**Screening crystals that contain silver for a target density of states near the Fermi level**

The goal was to identify which of 8 crystals that contain silver has a density of states near the Fermi level of 0.273 states/eV per atom to within 0.020 states/eV per atom. For this purpose, the density of states near the Fermi level was calculated with LDA in PySCF 2.15.1, one candidate after another. The structures entering the calculations were taken from an earlier relaxation with r2SCAN.

The known values of the mean atomic mass for the candidates are collected in the following table.

| candidate | structure | mean atomic mass (u) |
|---|---|---|
| CuAg | P4/nmm | 85.71 |
| Cu3Ag | Cu3Au type | 74.63 |
| AgW | CsCl type | 145.86 |
| In3Ag2 | P-3m1 | 112.04 |
| Ag3Pd3Sn2 | Pmm2 | 110.04 |
| In3Ag3Bi2 | Pm | 135.75 |
| Ag3Sn | Pmmn | 110.58 |
| Ta5Ag3 | C2/m | 153.55 |

Since earlier results for crystals that contain silver show that a higher density of states near the Fermi level is mostly found where the mean atomic mass is higher, the search was directed accordingly.

The initial calculation, for In3Ag2, gives 0.396 states/eV per atom.

The value exceeds the target, and we therefore selected Ag3Pd3Sn2, whose mean atomic mass of 110.04 u is lower. Its calculation gives 0.413 states/eV per atom.

Unexpectedly in light of the rule of thumb, Ag3Pd3Sn2 brings the value further from the target, implying that more than the mean atomic mass is involved. We then continued the search. As the value lies above the target, the search continued with CuAg, which has a lower mean atomic mass of 85.71 u and gives 0.281 states/eV per atom.

With agreement within the tolerance, this crystal is the one sought, found after three runs.